At what pressure does the effective electron mass of Sr3ZrHfTiO9 (Amm2) come to 0.60 mₑ, within 0.01 mₑ? To answer this, we ran calculations with PBEsol in CP2K at a sequence of settings. All calculations start from structures that had previously been relaxed with LDA. The set of settings we were able to run comprises 0, 5, 10 and 20 GPa and nothing else.

The first run, at 0 GPa, gave 0.63 mₑ. Since the first result was too high and had come from a setting at the edge of the range, every remaining candidate lay on a single side of it. The search moved to 10 GPa, and this run gave 0.56 mₑ.

Following a straight line through the previous two results, we expected to meet the target at about 4.3 GPa. The closest available setting, 5 GPa, gave 0.60 mₑ. That is close enough to the target of 0.60 mₑ, and no further runs were needed.